The task is to find which of 8 crystals of space group Cm has a density of 5.847 g/cm³, within 0.002 g/cm³. The density is calculated for one candidate at a time, with bond-order in LAMMPS. The following list gives the known mean atomic mass for all candidates.

```
candidate	mean atomic mass (u)
Cd4Te3Se	113.93
Cd4TeSe3	101.77
Cd6TeSe5	99.74
ZnCd2Te3	112.17
ZnCdTe2	108.25
Cd3Te2Se	111.90
Cd2TeSe	107.85
ZnCd3Te4	114.13
```

Within crystals of space group Cm, those with a higher mean atomic mass have in earlier results mostly shown a higher density, so the mean atomic mass serves as a guide when choosing among the candidates.

The first candidate is ZnCdTe2, whose density comes out at 5.876 g/cm³. That is too high, so the next candidate should have a lower mean atomic mass: Cd4TeSe3, with 101.77 u, which gives 5.819 g/cm³. As this falls short, the next choice is Cd2TeSe, whose mean atomic mass of 107.85 u is higher, and its result is 5.848 g/cm³. This is the crystal we were looking for, so the search ends here after three runs.